The question is at which biaxial strain in the (0001) plane the band gap of SiGe4SnN8 (R3m) reaches 2.85 eV, within 0.01 eV. Calculations with HSE06+D3(BJ) in the unnamed code answer it. These calculations start from structures relaxed with PBEsol. The permitted settings are -1, -0.5, 0, +0.5 and +1 %. Runs at other settings are not possible.

A first calculation at -0.5 % yields 2.83 eV. This falls short of the target. A second setting is tried to see the trend. At 0 % the result is 2.81 eV.

A straight line through the last two runs reaches the target at about -1.00 %. The nearest available setting is -1 %. It gives 2.85 eV. This is close enough to the target. No further runs are needed.

The following table records each run described above, from first to last.

```
strain (%),band gap (eV)
-0.5,2.83
0,2.81
-1,2.85
```